**Screening crystals of space group R3m that contain selenium by maximum zone-centre phonon frequency without LO shift**

Which of 13 crystals of space group R3m that contain selenium has a maximum zone-centre phonon frequency without LO shift of 172 cm⁻¹, within 20 cm⁻¹? We calculated the maximum zone-centre phonon frequency without LO shift for one candidate at a time with LDA in SIESTA. The table gives the volume per atom of each candidate, taken from earlier calculations.

```
candidate   volume per atom (Å³)
MgGeSeC                     19.3
GaInSe2                     26.0
BiSbTe2Se                   30.4
Na2Li2TeSe                  23.8
MgSiSeC                     18.2
Hg2SeS                      26.5
GeSb2Te3Se                  28.6
Ga2SeS                      21.9
MgCdSe2                     26.3
Cd2Sn2Se3S                  23.5
Cd5Se4S                     26.8
BiAsTeSe2                   26.4
BiSbSe3                     26.8
```

Going by earlier results for crystals of space group R3m that contain selenium, candidates with a larger volume per atom should mostly have a lower maximum zone-centre phonon frequency without LO shift, so the choice is made on that basis.

Starting with GaInSe2, we obtain 274 cm⁻¹.

That is too high, so next is a crystal with a larger volume per atom: Cd5Se4S, at 26.8 Å³. It gives 293 cm⁻¹.

The result for Cd5Se4S moved away from the target, against the rule of thumb, so the volume per atom is not all that counts. The search continues. As the value exceeded the target, GeSb2Te3Se, whose volume per atom is larger at 28.6 Å³, was calculated next and gave 188 cm⁻¹.

That identifies the crystal sought, and no further candidates are needed.